The question here is which of 10 crystals of three elements reaches a Young's modulus of 303.3 GPa, within 10.0 GPa. Candidates are calculated one after the other with LDA, using VASP. Earlier calculations give the mean nearest-neighbour distance for every candidate, as shown in the following table.

| candidate | mean nearest-neighbour distance (Å) |
|---|---|
| CaLiBi (half-Heusler) | 3.0546 |
| Ni2AgSn (Heusler) | 2.6115 |
| B6Sb5P (P3m1) | 2.1690 |
| SiGeO4 (Cmmm) | 1.7966 |
| FeNiS4 (P2/m) | 2.1842 |
| Sc3InN4 (Pm-3m) | 2.2434 |
| LiAlAg2 (Heusler) | 2.6707 |
| BaTiO3 (R3m) | 2.0670 |
| MgZn3O4 (P-43m) | 1.9482 |
| Ta2VN3 (R32) | 2.1441 |

Among crystals of three elements, earlier results suggest that the Young's modulus mostly falls as the mean nearest-neighbour distance rises. The search uses this to choose the next candidate.

The search begins with CaLiBi, which gives 37.4 GPa. To bring the result up, the search picks a crystal with a smaller mean nearest-neighbour distance: Sc3InN4 (2.2434 Å). It gives 361.4 GPa. To bring the result down, the search picks a crystal with a larger mean nearest-neighbour distance: Ni2AgSn (2.6115 Å). It gives 103.7 GPa. The search ends here without a match. Judging by the results so far and by the rule that guided the search, the wanted crystal should have a mean nearest-neighbour distance between 2.2434 Å and 2.6115 Å, but none of the untried candidates lies in that range. The closest result was that of Sc3InN4, at 361.4 GPa.